### Search among crystals that contain oxygen for a given longitudinal speed of sound

The target was a longitudinal speed of sound of 6.963 km/s, within 0.100 km/s, among 12 crystals that contain oxygen. Each candidate was calculated separately with SevenNet-l3i5 in SevenNet.

The known values of mean atomic mass for the candidates were:

| candidate | structure | mean atomic mass (u) |
|---|---|---|
| MgZnAl4O8 | F-43m | 23.26 |
| LuTa2InO8 | P2 | 64.97 |
| Nb3SnPb2O9 | P4/mmm | 63.72 |
| ZrHfGe2O8 | I-4m2 | 45.25 |
| Ti2SnPb3O9 | P-3m1 | 65.34 |
| LaScTa2O8 | Cm | 56.15 |
| Al2GaInO6 | P-3m1 | 33.45 |
| Ba6SiGeO10 | I-42m | 60.26 |
| BaHfFe2O6 | R3 | 52.35 |
| HfZn4SnO8 | P2/m | 49.05 |
| TaNbAg2O6 | R-3 | 58.56 |
| Hf3Si2Ge2SnO16 | C2 | 46.32 |

Among crystals that contain oxygen, a higher mean atomic mass had mostly gone with a lower longitudinal speed of sound in earlier results, and the candidates were chosen accordingly. The first candidate was HfZn4SnO8, with a longitudinal speed of sound of 5.785 km/s. Since the value was below the target, the search moved to a lower mean atomic mass with Al2GaInO6, at 33.45 u, which gave 7.627 km/s. This was too high, so a crystal with a higher mean atomic mass came next: ZrHfGe2O8, with 45.25 u. It gave 7.017 km/s. This crystal was the one sought, and no further candidates were examined.